**Search over pressure for a given bulk modulus of W (bcc)**

The aim is to find the pressure at which the bulk modulus of W (bcc) reaches 326 GPa, to within 2 GPa. This is answered with PET-OMAD-S calculations in UPET. Calculations can be run only at the following settings: 0, 2, 4 and 8 GPa.

Run one is made at 0 GPa and gives 295 GPa.

The first run was made at one end of the range of settings, and its value came out too low. Only settings on one side of it therefore remain, so 4 GPa was run next, giving 311 GPa.

The last two points, joined by a straight line, meet the target at around 7.8 GPa. Taking the nearest available setting, 8 GPa, the result is 327 GPa.

The target is reached to within tolerance, and the search ends.

The table below gives each of the runs described above, in the order in which they were completed.

| pressure (GPa) | bulk modulus (GPa) |
|---|---|
| 0 | 295 |
| 4 | 311 |
| 8 | 327 |